**The pressure that gives NbN (wurtzite) a chosen lattice parameter a**

This entry records a search for the pressure at which NbN (wurtzite) attains a lattice parameter a of 3.11 Å to within 0.01 Å, using PET-MAD-S 1.6 in UPET 0.3.1. For this question the available runs cover 0, 3, 6 and 9 GPa only.

The search begins at 0 GPa, where the result is 3.15 Å. The value so far is too high, and since pressure usually shortens the lattice parameters, the next setting to try is 6 GPa, which gives 3.11 Å. The result lies within the allowed deviation from the target, so the search ends after two runs.